## The pressure at which CdH6C2 (P2_1/c) reaches a given volume per atom

Let us ask at what pressure the volume per atom of CdH6C2 (P2_1/c) equals 10.4 Å³, allowing a tolerance of 0.1 Å³. The answer comes from calculations with rVV10, made in the unnamed plane-wave code. Only a discrete set of settings can be examined here, namely 0, 0.5, 1 and 2 GPa.

The search starts at 2 GPa, where the calculation gives 9.1 Å³. It helps here to recall that pressure lowers the volume per atom. The value obtained so far is too low, so the next run uses 0.5 GPa, on the side this indicates, and yields 9.9 Å³. A straight line through the last two points meets the target at about −0.44 GPa. The nearest available setting, 0 GPa, yields 10.4 Å³. With this result inside the tolerance, the search is complete. It took three runs.

The table below lists every run described above, in the order in which it was made.

| pressure (GPa) | volume per atom (Å³) |
|---|---|
| 2 | 9.1 |
| 0.5 | 9.9 |
| 0 | 10.4 |